Among 10 crystals of four elements, I look for one with a minimum direct gap of 1.3 eV, allowing 0.1 eV either way. Each candidate is calculated separately with PBE+D3(BJ) in VASP 6.6.1.

I start from the mean nearest-neighbour distance of each candidate, known from earlier calculations:

```
candidate	structure	mean nearest-neighbour distance (Å)
LiScH2F2	R3m	2.0631
ScH4NF4	I4/mcm	1.5196
LiP2HO6	R32	1.6437
NaSbTeSe	Pmn2_1	2.7797
ZrTiI2N2	Pmm2	2.3360
InSbI3Cl3	P3	2.7196
TiSn2Se2S4	P-3m1	2.5647
W3MoSe3S5	Cm	2.4364
MgZnAsI	P3m1	2.5570
HfTiAs2Br2	Pm	2.5882
```

I choose the next candidate using a trend from earlier results: in crystals of four elements, a larger mean nearest-neighbour distance mostly comes with a smaller minimum direct gap.

1. First I calculate NaSbTeSe, which gives 0.3 eV.
2. Since the value is too low, I choose a crystal with a smaller mean nearest-neighbour distance, namely MgZnAsI at 2.5570 Å. Its result is 0.6 eV.
3. Fitting a straight line through the two latest results, I estimate a mean nearest-neighbour distance of about 2.0374 Å. No remaining crystal is closer than LiScH2F2, with 2.0631 Å, which gives 3.1 eV.
4. The linear estimate from the last two results is a mean nearest-neighbour distance of about 2.4187 Å. Among the remaining crystals, W3MoSe3S5 with 2.4364 Å is nearest, and its result is 1.3 eV.

That matches the target of 1.3 eV, and I stop after four runs.